Problem: find the pressure for which the calculated elastic constant C12 of ZnO (rock salt) lies within 2.00 GPa of 163.48 GPa. Method: PBEsol, in Quantum ESPRESSO. Only the following settings are available for runs: 0, 3, 6 and 12 GPa.

Starting at 0 GPa, we find 153.88 GPa. An initial calculation at the limit of the range gave a value below the target. Only settings in one direction are therefore left, and 3 GPa follows with 162.56 GPa. That is within the tolerance, and the search is complete.